At which pressure does the density of ZrHfN (Cmmm) reach 10.259 g/cm³, within 0.040 g/cm³? We answer this with MACE-MPA-0 calculations in MACE. Calculations exist for 0, 4, 8 and 16 GPa and for no other settings.

We start at 0 GPa. The result is 9.880 g/cm³.

The value so far is too low. Since pressure raises the density, the next setting is 4 GPa. It gives 10.078 g/cm³.

A straight line through the last two runs reaches the target near 7.7 GPa. The closest available setting is 8 GPa, which gives 10.263 g/cm³.

That matches 10.259 g/cm³ within the tolerance, and the search is done.